# The biaxial strain in the (0001) plane at which BN (P6_3/mmc) attains a prescribed maximum zone-centre phonon frequency without LO shift

The biaxial strain in the (0001) plane is varied until the maximum zone-centre phonon frequency without LO shift of BN (P6_3/mmc) lies within 8.00 cm⁻¹ of 1261.47 cm⁻¹. The maximum zone-centre phonon frequency without LO shift is obtained with r2SCAN+rVV10 in the unnamed code. Only the settings -1, 0, +1 and +2 % are available for calculation.

The first run, at 0 %, gives 1376.13 cm⁻¹. Too high a value results. A second run at +1 % is made to find the direction and gives 1320.50 cm⁻¹.

A linear estimate gives about +2.1 %. The nearest setting that can be used is +2 %. It gives 1266.43 cm⁻¹. The target is met within the tolerance. The search ends with this run.